## Adjusting biaxial strain in the (11-20) plane to reach a target band gap for Zn3HgTe4 (P3m1)

At which biaxial strain in the (11-20) plane does the band gap of Zn3HgTe4 (P3m1) come to 0.87 eV within 0.02 eV? This was determined from a series of r2SCAN calculations performed with VASP. Runs are available at -1.5, 0, +1.5 and +3 % and at no other settings.

The first run, at 0 %, gives 0.82 eV.
The value is too low. A further run at +3 % was needed to determine the direction of the trend, and gives 0.44 eV.
The previous step increased the deviation from the target. The next setting, -1.5 %, lies on the opposite side and gives 0.88 eV.
With the target of 0.87 eV now matched within the tolerance, the search ends after three runs.

The table below lists all the calculations described above in the order in which they were carried out.

| strain (%) | band gap (eV) |
|---|---|
| 0 | 0.82 |
| 3 | 0.44 |
| -1.5 | 0.88 |